### Biaxial strain in its plane and the ionisation energy of Bi2Te2Se (single layer): locating a target value

The task is to find the biaxial strain in its plane at which Bi2Te2Se (single layer) has an ionisation energy of 5.53 eV. A deviation of 0.02 eV is allowed. Each run is a calculation with PBEsol, done in VASP 6.6.1. A calculation is possible at -2, -1, 0, +1 and +2 %, but at no other setting.

Start with 0 %. The calculation returns 5.41 eV.

We are too low, but one run cannot show the way. The next run is at −1 %. It gives 5.31 eV.

Fit a straight line to the last two points. The target falls at about +1.2 %. So the next run is at +1 %. It gives 5.53 eV.

This value is close enough to the target of 5.53 eV. The search stops here.